## A worked search: ionisation energy across films that contain sulfur

We have 8 films that contain sulfur and want one whose ionisation energy is 6.03 eV, give or take 0.04 eV. The ionisation energy is calculated with GPAW at the PBEsol level, one crystal at a time. Here is the mean nearest-neighbour distance of each candidate, as found in earlier calculations.

```
candidate,crystal structure,film,mean nearest-neighbour distance (Å)
InAgS2(110),I-42d,6.2 Å,2.43
ZnHgS2(11-20),R3m,7.9 Å,2.33
MgCdTeS(11-20),R3m,4.3 Å,2.48
Ga2S3(010),Cc,9.6 Å,2.25
BaMoS4(001),I4_1/a,16.2 Å,2.35
BaSnS2(010),P2_1/c,12.1 Å,2.68
SnS(010),Pnma,4.0 Å,2.55
LiGaS2(10-10),P-3m1,18.3 Å,2.47
```

Among films that contain sulfur, a larger mean nearest-neighbour distance has mostly gone with a lower ionisation energy in earlier results, and this helps us decide what to try next.

The first candidate is LiGaS2(10-10). Its ionisation energy comes out as 6.31 eV. That is too high, so we pick a crystal with a larger mean nearest-neighbour distance: SnS(010), whose mean nearest-neighbour distance is 2.55 Å. It gives 5.16 eV. The last two results define a straight line that reaches the target at a mean nearest-neighbour distance of about 2.49 Å. MgCdTeS(11-20), with 2.48 Å, is the closest of the remaining crystals, and it gives 6.03 eV. That falls within the tolerance, so the search among the crystals is complete.